# A target effective electron mass among crystals of space group Cm

Goal: among 11 crystals of space group Cm, find one whose effective electron mass is 0.080 mₑ within 0.020 mₑ. Method: r2SCAN calculations in VASP 6.6.1, one candidate after another. All structures had first been relaxed with PBEsol. The properties were then calculated with another method. From earlier calculations, the minimum direct gap of every candidate is already known:

| candidate | minimum direct gap (eV) |
|---|---|
| GaB2PN2 | 1.43 |
| YGa2N3 | 1.69 |
| Mg6TeSe2S3 | 2.68 |
| ScAl2InO6 | 4.26 |
| Sc2GaInO6 | 3.40 |
| Ge3PbS4 | 1.35 |
| ScGa2N3 | 2.63 |
| AlInO3 | 2.81 |
| ScAlO3 | 4.89 |
| AlGa2BN4 | 3.24 |
| AlGaInAs3 | 1.07 |

Among crystals of space group Cm, a larger minimum direct gap mostly goes with a larger effective electron mass, as earlier results show. We use this to choose among the candidates. Starting with Ge3PbS4, we obtain 0.220 mₑ. Too high. Following the rule of thumb, we pick AlGaInAs3, with a smaller minimum direct gap of 1.07 eV. The result is 0.070 mₑ. The result lies within the tolerance around the target, which makes this crystal the answer to the search.